**Finding the biaxial strain in the (001) plane that gives TiWO5 (Pmc2_1) a chosen minimum direct gap**

Runs with PBE in VASP 6.6.1 are used to find the biaxial strain in the (001) plane that brings the minimum direct gap of TiWO5 (Pmc2_1) to 2.301 eV, within 0.010 eV. Calculations are available only at -2, -1, 0, +1 and +2 %.

The first result, at -2 %, is 2.435 eV.

At the first setting, which lies at one end of those available, the value is too high. It follows that the next candidate is 0 %. This run gives 2.304 eV.

This is within the tolerance, so the search ends after two runs.